We are looking for a crystal among 10 crystals that contain hydrogen with a bulk modulus of 149.46 GPa, give or take 7.00 GPa. Each candidate is calculated in turn with PBE in VASP. Here is the volume per atom of each candidate, taken from earlier calculations.

```
candidate,volume per atom (Å³)
CeCuSnH (P-3m1),17.921
LaH2 (fluorite),15.072
LiAgH2 (Pmn2_1),10.645
K3NaH4 (Pmmm),20.877
KPH2 (P2_1/m),21.083
VMoH (Cm),10.591
NbH2 (fluorite),7.881
AlH3 (Fd-3m),11.639
LuH2 (fluorite),10.532
LiScCoH5 (P4/nmm),8.354
```

The choice is guided by a trend seen in earlier results for crystals that contain hydrogen: the ones with a larger volume per atom mostly have a lower bulk modulus.

The first candidate is KPH2, and its bulk modulus comes out as 10.81 GPa. That is too low. The next candidate, LiAgH2, has a smaller volume per atom (10.645 Å³) and gives 44.48 GPa. Too low, so the next candidate should have a smaller volume per atom. We take NbH2 (7.881 Å³) and get 179.64 GPa. Drawing a straight line through the last two points, the target should be near a volume per atom of 8.498 Å³. We take LiScCoH5 (8.354 Å³), the nearest one left, and get 48.90 GPa. After four runs, the search ends without a hit. The results and the search rule point to a volume per atom between 7.881 Å³ and 8.354 Å³ for the crystal we are after, and no candidate left on the list sits there. Closest result: NbH2, with 179.64 GPa.